Finding the biaxial strain in the (001) plane that gives CdAg (CsCl type) a chosen Fermi velocity

At which biaxial strain in the (001) plane does the Fermi velocity of CdAg (CsCl type) come to 15.241 ×10⁵ m/s, within 0.005 ×10⁵ m/s? We answer this with PBEsol calculations in VASP 6.6.1. We can run the calculation at 0, +0.75, +1.5 and +2.25 %, and at no other setting.

A run at 0 % comes first. It returns 15.128 ×10⁵ m/s. An extreme setting was tried first. The value there is too low. Only one direction is left open. Setting +0.75 % is run next. It yields 15.135 ×10⁵ m/s. The direction was right, the step too short. We go on to +2.25 %. The value is 15.238 ×10⁵ m/s. This matches the target of 15.241 ×10⁵ m/s within the tolerance. The search ends after three runs.